Among 9 crystals of space group P6_3/mmc that contain nickel, we searched for one with an elastic constant C12 of 123 GPa to within 3 GPa. Each candidate was calculated in turn with PBEsol as implemented in the unnamed code. The following table reports, for each candidate, the formation energy obtained in earlier calculations.

```
candidate  formation energy (eV/atom)
NbNi3                           -0.32
MnNiSn                          -0.09
ZrAlNi2                         -0.65
ZrInNi2                         -0.43
Nb2Al3Ni                        -0.52
ZrNi2Sn                         -0.58
Ta2Al3Ni                        -0.47
CeNiAs                          -1.01
Ni3Pd                            0.06
```

Among crystals of space group P6_3/mmc that contain nickel, a higher formation energy mostly goes with a higher elastic constant C12, according to earlier results. We use this to guide the search. The first candidate was Ni3Pd, with an elastic constant C12 of 171 GPa. To lower the result, the next candidate needed a lower formation energy. ZrInNi2, with -0.43 eV/atom, gave 122 GPa. It is therefore the crystal that was looked for. The search required two runs.